The task is to find the biaxial strain in the (110) plane at which the in-plane stress of MgAg2SnSe4 (I-42m) reaches -0.98 GPa, within 0.10 GPa. This is determined by calculations with PET-OMAD-S in UPET. Calculations are available only at the following settings: -1.5, -0.75, +0.75 and +1.5 %.

The search starts at -0.75 %, with a result of -0.49 GPa.

The current result is too high. Since more stretching needs more tensile stress, the next run uses -1.5 %, on the side this indicates. It gives -1.03 GPa.

This meets the target of -0.98 GPa within the tolerance, and the search stops here.

For exactly -0.98 GPa, interpolation between the runs gives a setting of about -1.431 %.